On the biaxial strain in the (001) plane required for a specified band gap in Zr3GeO8 (I-42m)

The aim is to determine the biaxial strain in the (001) plane at which the band gap of Zr3GeO8 (I-42m) reaches 3.85 eV to within 0.01 eV. The question is addressed through calculations with PBE in Quantum ESPRESSO. Prior to these calculations, the crystal structures were relaxed with PBEsol. Runs were possible at 0, +0.8, +1.6 and +2.4 % only, and the discussion below is confined to these settings.

The search begins at +1.6 %, where the result is 3.95 eV. This value is above the target, and a single run does not reveal in which direction the setting should change. A second calculation is therefore made at 0 %, giving 4.12 eV. A linear estimate based on the last two runs places the target near +2.54 %. The closest setting that can be used is +2.4 %, and there the result is 3.85 eV. The result agrees with the target of 3.85 eV to within the tolerance, so no further runs are required.